### Screening crystals of space group I-42m by density

Find one of 13 crystals of space group I-42m whose density is 5.38 g/cm³, within 0.10 g/cm³. You compute the candidates one after another using PET-OMat-S+D3(BJ) in UPET. You start from the known mean atomic masses of the candidates, listed below.

```
candidate   mean atomic mass (u)
CdCu2SnS4                  60.81
Al3InP4                    39.96
BaAg2GeS4                  69.24
Ga2CdSiAs4                 72.45
CdAg2SnS4                  71.89
Al2CuAgTe4                 91.97
CdCu2SnSe4                 84.26
Ga2CdSnAs4                 83.78
Ga2CdPbAs4                 94.84
CdAu2SnS4                  94.16
Cu2HgSiTe4                108.27
Ge3SnS8                    49.42
ZnCu2GeTe4                 96.94
```

Past results for crystals of space group I-42m guide the search. In these crystals a higher mean atomic mass mostly means a higher density.

The first candidate is CdCu2SnSe4, and its density comes out as 5.77 g/cm³.

Too high, so you choose Ga2CdSiAs4, whose mean atomic mass is lower at 72.45 u. The calculation gives 5.14 g/cm³.

To raise the value, you take Ga2CdSnAs4, with a higher mean atomic mass (83.78 u), and obtain 5.44 g/cm³.

That matches the target of 5.38 g/cm³, and the search ends after three runs.